## Search for the strain along [010] under uniaxial stress that gives Si9Ge (Cm) a target uniaxial stress

At which strain along [010] under uniaxial stress does Si9Ge (Cm) have a uniaxial stress of 1.439 GPa? A deviation of up to 0.300 GPa is accepted. The search uses Tersoff calculations run in LAMMPS. No runs can be made at settings other than -2, -1, +1 and +2 %.

A first run at -2 % gives -2.723 GPa. Status: the value is too low. Known relation: more stretching needs more tensile stress. Next setting: +1 %. Result: 1.422 GPa. The tolerance is met. The search concludes with two runs in total.